Objective: find the pressure at which the density of KAsO3 (Fd-3m) reaches 4.50 g/cm³, within 0.02 g/cm³. Method: PET-OMat-S calculations in UPET. Only the settings 0, 4, 8, 12 and 16 GPa can be run.

Run 1 at 0 GPa: 4.23 g/cm³. Status: too low. Because pressure raises the density, the search moves to 8 GPa, which yields 4.49 g/cm³. This is within tolerance of the target, and the search ends.